# Target ionisation energy within films with (010) faces

Candidates are calculated one after another until one has an ionisation energy of 7.308 eV, within 0.100 eV. The pool holds 10 films with (010) faces. The method is PBE in GPAW 26.7.0. The mean nearest-neighbour distance of every candidate is known from earlier calculations. It is listed below.

| candidate | crystal structure | film | mean nearest-neighbour distance (Å) |
|---|---|---|---|
| GeSnTeS(010) | Cm | 4.2 Å | 2.61 |
| Ta2AsP(010) | Imm2 | 3.4 Å | 2.47 |
| AlGaSe3(010) | Cc | 10.3 Å | 2.39 |
| TiO2(010) | Pnma | 9.4 Å | 1.83 |
| Ba3Zn2As4(010) | C2/m | 9.0 Å | 2.71 |
| Ga2InAs3(010) | Imm2 | 12.5 Å | 2.51 |
| Ga3InAs4(010) | Cm | 6.2 Å | 2.50 |
| SnO2(010) | Pbcn | 8.7 Å | 2.02 |
| ZnAs(010) | Pbca | 3.7 Å | 2.43 |
| Si3Ge5C2(010) | Cm | 3.7 Å | 2.07 |

The choice of candidate follows a rule for films with (010) faces. In earlier results, a larger mean nearest-neighbour distance mostly came with a lower ionisation energy. The calculation for AlGaSe3(010) comes first. Its ionisation energy is 5.962 eV. This is below the target. The next candidate should have a smaller mean nearest-neighbour distance. The choice is Si3Ge5C2(010) (2.07 Å), which gives 4.995 eV. The calculation for Si3Ge5C2(010) did not bring the target closer. Clearly the mean nearest-neighbour distance does not decide alone. The search continues. A result that is too low calls for a smaller mean nearest-neighbour distance. The candidate TiO2(010) has 1.83 Å. It yields 7.335 eV. This is the crystal sought. The search stops after three runs.